A target effective hole mass among crystals of three elements

Among 13 crystals of three elements, the aim is one with an effective hole mass of 0.749 mₑ, give or take 0.040 mₑ. The effective hole mass is calculated with r2SCAN+D4 in the unnamed code for one candidate after another.

As a starting point, here is the band gap of each candidate from earlier calculations.

| candidate | band gap (eV) |
|---|---|
| AlGaTe5 (I-4) | 1.48 |
| In2AsP (I-42d) | 0.60 |
| GaAlAs2 (P-4m2) | 1.50 |
| Li3SI (R3) | 4.14 |
| Ag2SO4 (Fddd) | 1.70 |
| K4Br3Cl (Im-3m) | 5.01 |
| BiSbSe3 (R3m) | 0.44 |
| Cu3AgBr4 (P-43m) | 0.84 |
| Ga2In5P7 (R3m) | 1.00 |
| Mg5ZnSe6 (R3) | 3.08 |
| Cu8SeO3 (F-43m) | 1.00 |
| Mg6Se5S (P-62m) | 3.26 |
| Bi4Se3S3 (P2/m) | 0.84 |

Guided by earlier results for crystals of three elements, the search relies on the finding that those with a larger band gap mostly show a larger effective hole mass.

A calculation for In2AsP opens the search and yields 0.106 mₑ. Below the target, then. Next in line is Mg5ZnSe6, chosen for its larger band gap of 3.08 eV, and it gives 0.565 mₑ. A straight line through the last two results puts the target at a band gap of about 4.07 eV. Of the candidates left, Li3SI comes nearest (4.14 eV), and it gives 0.771 mₑ. This is the crystal the search was looking for, found after three runs.